At which strain along [100] under uniaxial stress does the volume per atom of HfTiNi2Si4 (Pm) reach 14.49 Å³, within 0.01 Å³? We answered this with calculations using PBE in VASP. Calculations are available only at -2, -1, 0, +1 and +2 %, so the answer is limited to these settings.

Starting at 0 %, we obtain 14.40 Å³. The value so far is too low, and since stretching a crystal usually gives it more volume, the next run moved to +2 %, which gave 14.50 Å³. With this the target of 14.49 Å³ is met within the tolerance, and the search is complete.